The question is which of 11 crystals that contain arsenic reaches a band gap of 1.39 eV, within 0.08 eV. I compute the candidates one by one with LAK in VASP 6.6.1. Before these calculations, the structures were relaxed with PBE. The table gives the known mean atomic mass of each candidate.

```
candidate       structure  mean atomic mass (u)
HgAs2O6             P-31m                  49.6
In4As3N               R3m                  87.3
Zn2HgAsP             P4mm                  87.4
Al2AsP              P-4m2                  40.0
B2SbAs                R3m                  54.6
Al5As2P3            I-4m2                  37.8
HfSiGe3SnAs8           Pm                  81.6
CdAs          zinc blende                  93.7
CdAs                 Pbca                  93.7
FeSbAs             Pmn2_1                  84.2
Ga5AsP2N2              Cm                  51.3
```

Earlier results for crystals that contain arsenic show that those with a higher mean atomic mass mostly have a smaller band gap. I used this to choose among the candidates.

Starting with In4As3N, I obtain a band gap of 0.00 eV. The last result falls short, so I turn to HgAs2O6, whose mean atomic mass of 49.6 u is lower. This gives 1.34 eV. With this result, the search is complete. This is the crystal I was after.